Using PBEsol in VASP 6.6.1, we determine at which biaxial strain in the (001) plane the density of CdTe (zinc blende) comes to 5.744 g/cm³, within 0.005 g/cm³. The runs were limited to 0, +1, +2 and +3 %, and any answer has to be chosen from among these settings.

At 0 %, the starting point, the result is 5.824 g/cm³. The value so far is too high. Since stretching a crystal usually lowers its density, the next setting to try is +2 %, which gives 5.756 g/cm³. Going on in the same direction, the next calculation is at +3 %. It gives 5.729 g/cm³. The target of 5.744 g/cm³ lies between the results for +2 % and +3 %, which are neighbouring settings, but neither result is within the tolerance. The closer of the two is +2 %, at 5.756 g/cm³. A straight line between the two results reaches the target at about +2.4 %.